# Minimum direct gap across crystals that contain tantalum: searching for a target value

We have 14 crystals that contain tantalum and want the one whose minimum direct gap is 2.0 eV, give or take 0.1 eV. Each candidate is calculated separately with HSE06@PBE in GPAW. The crystal structures were relaxed beforehand with r2SCAN, not with the method used for these values. The table below gives the known mean atomic mass of each candidate.

```
candidate          mean atomic mass (u)
LaTaPb2O6 (C2/m)                   83.0
Rb2TaNbO6 (Fm-3m)                  54.1
Na3TaS4 (I-43m)                    47.3
TaTlO3 (Fd-3m)                     86.7
LiTaS2 (P6_3/mmc)                  63.0
YTaO4 (P2_1)                       55.6
Li2TaNbO6 (C2)                     38.4
TaInO4 (P2/c)                      60.0
Mg4Ta2O9 (P-3c1)                   40.2
TaO2F (P4/mmm)                     58.0
TaPbNO2 (P4/mmm)                   86.8
Li2TaNbO6 (R-3)                    38.4
LiTaTeO6 (Imma)                    45.7
Cs2TaNbO6 (Pmm2)                   63.6
```

Looking at earlier results for crystals that contain tantalum, the ones with a higher mean atomic mass mostly show a smaller minimum direct gap, so the mean atomic mass serves as a guide in the choice.

1. The first candidate is LaTaPb2O6, and its minimum direct gap comes out at 3.2 eV.
2. The result is above the target, so I moved to a crystal with a higher mean atomic mass, namely TaPbNO2 (86.8 u). That gives 1.4 eV.
3. Drawing a straight line through the last two points, the target sits near a mean atomic mass of 85.5 u. The closest remaining crystal is TaTlO3, at 86.7 u, which gives 2.1 eV.

So this crystal is the one, found after three runs.